Tuning the volume per atom of AlIn6Sb7 (R3m) by strain along [0001] under uniaxial stress

We searched for the strain along [0001] under uniaxial stress that brought the volume per atom of AlIn6Sb7 (R3m) to 33.64 Å³, to within 0.03 Å³, using PET-OMAD-S calculations in UPET 0.3.1. Only a fixed set of settings was available for the simulations: -2, -1, 0, +1 and +2 %.

Starting at 0 %, the calculation returned 33.79 Å³. With the current value too high, the search drew on a basic fact: stretching a crystal usually gives it more volume. Following it, the next run was made at -2 % and gave 33.46 Å³. According to a linear estimate from the last two points, the target lay at about -0.9 %. The run at -1 %, the nearest setting, gave 33.63 Å³. That settled it. The result lay within the tolerance, and three runs had been enough.